# Tuning the volume per atom of SbI3Cl8 (P-1) through the biaxial strain in the (010) plane

The volume per atom of SbI3Cl8 (P-1) should come to 30.315 Å³, within 0.070 Å³. The question is which biaxial strain in the (010) plane achieves this, and PET-OMat-S+D3(BJ) calculations in UPET settle it. Runs were possible at a fixed set of values, namely -4.5, -3, -1.5 and 0 %.

A first run at -3 % returns 30.737 Å³. So far the value is too high. Physics tells us that stretching a crystal usually gives it more volume. That points the search toward -4.5 %. The run there gives 30.351 Å³. That counts as a match for 30.315 Å³. The search stops after two runs.